Calculations with PBEsol in VASP 6.6.1 are run on 11 crystals of 5 elements in turn. The aim is a formation energy of -2.936 eV/atom. The tolerance is 0.100 eV/atom.

The following table lists the mean nearest-neighbour distance of each candidate. These values come from earlier calculations.

| candidate | structure | mean nearest-neighbour distance (Å) |
|---|---|---|
| Zn3Cd3Te2Se3S | Cm | 2.488 |
| SrCaTiMnO6 | Pmmm | 2.043 |
| ScMnFeBiO6 | R3 | 1.985 |
| BaGaBO3F2 | P6_3/m | 1.770 |
| BaCaTiSnO6 | I-4 | 2.097 |
| Cs2InAgBr2Cl4 | I4/mmm | 2.811 |
| Al2GaIn3As3N3 | Cm | 2.106 |
| CsKY2Cd2N4 | I-42m | 2.441 |
| ZrHfSiGeO8 | I-4m2 | 1.771 |
| Si2Ge3SnPbC | Pm | 2.233 |
| TiTaCo2Rh2Ru2 | Pmmm | 2.626 |

The choice of candidates is guided by earlier results for crystals of 5 elements. In these, the formation energy is mostly higher when the mean nearest-neighbour distance is larger. Si2Ge3SnPbC is calculated first. It gives 0.306 eV/atom. The target is lower than this result. The next choice is BaGaBO3F2, whose mean nearest-neighbour distance is smaller, at 1.770 Å. It gives -2.872 eV/atom. This is the crystal the search was looking for. It was found after two runs.